For 10 crystals of the CsCl type, the bulk modulus is computed candidate by candidate with PBEsol in VASP 6.6.1 until one reaches 150 GPa within 8 GPa. For each candidate, the mean nearest-neighbour distance is available from earlier calculations and is given in the table below.

\begin{tabular}{lr}
\hline
candidate & mean nearest-neighbour distance (Å) \\
\hline
CaIn & 3.29 \\
GdCd & 3.22 \\
MgHg & 2.98 \\
FeSn & 2.67 \\
VMn & 2.46 \\
NiCu & 2.42 \\
LiGd & 3.19 \\
NiSi & 2.43 \\
FeRh & 2.57 \\
LaIn & 3.37 \\
\hline
\end{tabular}

Among crystals of the CsCl type, previous calculations indicate that those with a larger mean nearest-neighbour distance mostly have a lower bulk modulus, which is used to select the next candidate.

Initial candidate: NiSi, with 193 GPa. This is above the target, so the next candidate has a larger mean nearest-neighbour distance: FeSn, with a mean nearest-neighbour distance of 2.67 Å. It gives 163 GPa. Since the result is too high, the next candidate has a larger mean nearest-neighbour distance. MgHg, with 2.98 Å, gives 56 GPa. Over three runs, the search yields no match. A mean nearest-neighbour distance between 2.67 Å and 2.98 Å is indicated for the sought crystal by the data obtained and by the search rule. Among the untried candidates, none lies within these bounds. FeSn gives the closest result, 163 GPa.